Our question is which of 8 films that contain antimony has an electron affinity equal to 3.776 eV, within a tolerance of 0.030 eV. We answer it by calculating one candidate at a time, with HSE03 in VASP. The geometry of each crystal was fixed in advance by a relaxation with r2SCAN.

We start from earlier calculations, which provide the band gap of each candidate. The following table summarizes them.

```
candidate          crystal structure    film  band gap (eV)
In5Sb3P2(100)                   Imm2   4.4 Å           1.84
ZnSnSb2(110)                   I-42d   8.9 Å           0.44
BSb(110)                 zinc blende   7.4 Å           0.72
Ga5Sb2As2P(11-20)                R3m   4.1 Å           1.83
Al2InSb3(010)                   Imm2  20.0 Å           1.02
GaIn2SbAs2(100)                 Imm2   6.5 Å           0.79
GaIn2Sb3(010)                   Imm2  20.3 Å           0.65
Ga3Sb2As(100)                  I-4m2   6.3 Å           0.41
```

It helps to know a trend seen in earlier results for films that contain antimony: a larger band gap usually comes with a smaller electron affinity. We rely on this trend when picking candidates. To begin with, we calculate Ga3Sb2As(100) and find an electron affinity of 4.492 eV. Since the value is too high, the next candidate should have a larger band gap. We take Ga5Sb2As2P(11-20) (1.83 eV) and find 3.612 eV. The result falls short of the target. Following the rule of thumb, we move to a smaller band gap and calculate GaIn2SbAs2(100), whose band gap is 0.79 eV. The result is 4.374 eV. This is too high, so we next choose a crystal with a larger band gap: Al2InSb3(010), whose band gap is 1.02 eV. It gives 3.992 eV. After four runs, the search can be brought to a close. The results so far, read together with the guiding rule, place the band gap of the wanted crystal between 1.02 eV and 1.83 eV. None of the candidates not yet tried lies in this interval. The nearest value obtained was that of Ga5Sb2As2P(11-20), at 3.612 eV.